Among 11 crystals of two elements, I look for a volume per atom of 19.894 Å³ within 0.800 Å³. Each candidate is calculated in turn with rev-vdW-DF2 in Quantum ESPRESSO. Each candidate's mean atomic mass is known in advance, as listed in the following table.

```
candidate	mean atomic mass (u)
B2O3 (R-3c)	13.9
VSe2 (CdI2 type)	69.6
GaTe (R-3m)	98.7
AlN (zinc blende)	20.5
InSb (P4/nmm)	118.3
HgI (wurtzite)	163.7
TiS2 (P6_3/mmc)	37.3
Sb2S3 (P-3m1)	67.9
TaS2 (R3m)	81.7
MoTe2 (R3m)	117.0
HgSe (zinc blende)	139.8
```

I guide the selection by a trend seen in earlier results for crystals of two elements: a higher mean atomic mass mostly comes with a larger volume per atom. The first candidate is AlN, for which I obtain 10.627 Å³. Too low. A crystal with a higher mean atomic mass comes next, namely VSe2 at 69.6 u, which gives 19.525 Å³. I therefore take this crystal as the one I was looking for, since its result meets the target within the tolerance. In total I made two runs.